# Selection by effective electron mass within a set of crystals of three elements

We look for a crystal among 9 crystals of three elements whose effective electron mass is 0.154 mₑ, to within 0.020 mₑ. Each candidate is calculated in turn, using PBE in Quantum ESPRESSO. For each candidate, the band gap is already available from earlier calculations. These values are collected in the following table.

```
candidate,band gap (eV)
CsNbO3 (R3m),3.27
MgSiO3 (R-3),5.84
Si3Ge2O10 (C2),4.43
Sb4Te3S3 (C2/m),0.33
SiGe3O8 (Cmmm),1.91
Al4PN3 (Pm),0.52
Sn4Se5S3 (Cm),0.39
Al6GaAs7 (R3m),1.19
NaInSe2 (R-3m),0.97
```

The choice of candidates follows a trend seen in earlier results for crystals of three elements. In these, a larger band gap usually comes with a larger effective electron mass.

The first candidate is Sn4Se5S3. Its effective electron mass comes out as 0.337 mₑ. The result exceeds the target. So we choose Sb4Te3S3, whose band gap is smaller at 0.33 eV. Its result is 0.163 mₑ. The tolerance is met by this crystal. The search took two runs in total.